Tuning the minimum direct gap of ZnS (zinc blende) by thickness of a film with (110) faces

The question is at what thickness of a film with (110) faces the minimum direct gap of ZnS (zinc blende) reaches 2.27 eV, to within 0.01 eV. It is answered by calculations with PBEsol in Quantum ESPRESSO 7.5. We can run at 5.7, 9.5, 13.3 and 17.1 Å and at no other settings.

We begin at 5.7 Å, which gives 2.47 eV. As the opening run used the end-most setting and the result was too high, the search can only go one way from here. 9.5 Å gave 2.39 eV.

Right direction, too short a step. Moving on to 17.1 Å gives 2.26 eV. That is within the tolerance of the target, so the search stops here after three runs.

Summary of the runs, in chronological order:

| thickness (Å) | minimum direct gap (eV) |
|---|---|
| 5.7 | 2.47 |
| 9.5 | 2.39 |
| 17.1 | 2.26 |